## In-plane stress of GaAs (wurtzite) as a function of biaxial strain in the (10-10) plane

The aim of this series of runs is to find the biaxial strain in the (10-10) plane at which the in-plane stress of GaAs (wurtzite) reaches 2.9 GPa, within 0.3 GPa. Each run is a PBEsol calculation in GPAW. Runs can be carried out at -2, -1, +1 and +2 % and at no other settings.

The search begins at +1 %, where the result is 1.5 GPa. The result up to here was too low. Given that more stretching needs more tensile stress, the appropriate next setting was +2 %, and it gave 2.8 GPa. The result falls within the tolerance around the target 2.9 GPa, which ended the search after two runs.